This search looks for the pressure that gives Si2Ge3Sn (P3m1) a lattice parameter a of 4.1097 Å ± 0.0030 Å. The runs are made with GFN1-xTB in tblite. Results can be obtained at 0, 1, 2 and 3 GPa only.

At 1 GPa, the first calculation gives 4.0920 Å.
So far the value is too low. It is known that pressure usually shortens the lattice parameters. This points to 0 GPa as the next setting. The result is 4.1117 Å.
This matches the target of 4.1097 Å within the tolerance. The search stops here.
An exact value of 4.1097 Å would lie at about 0.10 GPa, by interpolation between the runs.